Selecting among crystals that contain germanium by formation energy

The task is to find, among 10 crystals that contain germanium, a crystal with a formation energy of -1.425 eV/atom. The tolerance is 0.060 eV/atom. The calculations use PBE in VASP, one candidate at a time.

Earlier calculations give the mean nearest-neighbour distance of each candidate. The table lists them.

| candidate | structure | mean nearest-neighbour distance (Å) |
|---|---|---|
| Pt2SiGe | P2_1/m | 2.4592 |
| YScSiGeO7 | P1 | 1.7812 |
| W2SiGe3 | Amm2 | 2.6722 |
| TiNiW2Ge8 | Pm | 2.5734 |
| Pd2SiGe | Pmma | 2.5562 |
| GeBiSbTe4 | C2/m | 2.9905 |
| Si8Ge6SnPb5 | Pm | 2.5344 |
| SiGe4SnN8 | C2/m | 1.9446 |
| GeSnO4 | C2 | 1.8310 |
| Ge2SnTe2Se | Imm2 | 2.8296 |

Within crystals that contain germanium, crystals with a larger mean nearest-neighbour distance mostly show a higher formation energy. This comes from earlier results. It guides which candidate we try. The first candidate is GeBiSbTe4. Its formation energy comes out at -0.002 eV/atom. This result is too high. A crystal with a smaller mean nearest-neighbour distance is tried next. That is Pt2SiGe, with a mean nearest-neighbour distance of 2.4592 Å. It gives -0.570 eV/atom. The value is too high. We therefore choose a crystal with a smaller mean nearest-neighbour distance. That crystal is SiGe4SnN8, with 1.9446 Å. It gives -0.005 eV/atom. SiGe4SnN8 did not bring the value closer to the target. The rule of thumb fails in this case. So the mean nearest-neighbour distance does not settle everything. We go on with the search. Since the result is too high, the next candidate has a smaller mean nearest-neighbour distance. It is YScSiGeO7, whose mean nearest-neighbour distance is 1.7812 Å. The calculation gives -2.895 eV/atom. The last two results define a straight line. That line reaches the target at a mean nearest-neighbour distance of about 1.8643 Å. Of the candidates left, GeSnO4 is nearest (1.8310 Å). It yields -1.453 eV/atom. The result lies within the tolerance. So this is the crystal sought.